Using UPET 0.3.1 with PET-MAD-S 1.6, we search for the biaxial strain in the (001) plane at which the density of Nb2AsP (Imm2) comes to 7.26 g/cm³ within 0.01 g/cm³. The calculations are limited to a fixed set of settings, namely -0.5, 0, +0.5 and +1 %.

We start at +0.5 %, which gives 7.19 g/cm³. So far the value is too low. Since stretching a crystal usually lowers its density, the next run moves to the side that this points to, with -0.5 %, and gives 7.26 g/cm³. The result falls within the tolerance, which completes the search in two runs.